For BAs (zinc blende), the pressure is varied until the mean nearest-neighbour distance equals 2.0055 Å within 0.0020 Å. All runs use GFN1-xTB in tblite 0.8.0. Calculations are possible at 0, 3, 6, 9 and 12 GPa and at no other setting.

At 0 GPa, the first result is 2.0394 Å. The value so far is too high. Since pressure usually brings the atoms closer together, 3 GPa was run next. It gave 2.0270 Å. A straight line through the last two runs reaches the target at about 8.2 GPa. The nearest available setting, 9 GPa, gives 2.0053 Å. This is close enough to the target. The search was completed in three runs.